## The pressure at which Al2Ni5Pt (R-3m) reaches a desired density

At which pressure does the density of Al2Ni5Pt (R-3m) reach 9.405 g/cm³, within 0.010 g/cm³? Calculations with MACE-MPA-0 in MACE 0.3.16 answer this. Each candidate setting must come from this list: 0, 2, 4 and 6 GPa.

At 0 GPa, the calculation returns 9.306 g/cm³.
So far the result is too low, and physics points the way: pressure raises the density. The search therefore tries 4 GPa and obtains 9.500 g/cm³.
A linear estimate places the target around 2.0 GPa. We take the nearest setting, 2 GPa, and obtain 9.405 g/cm³.
That is within the tolerance, so the search stops here.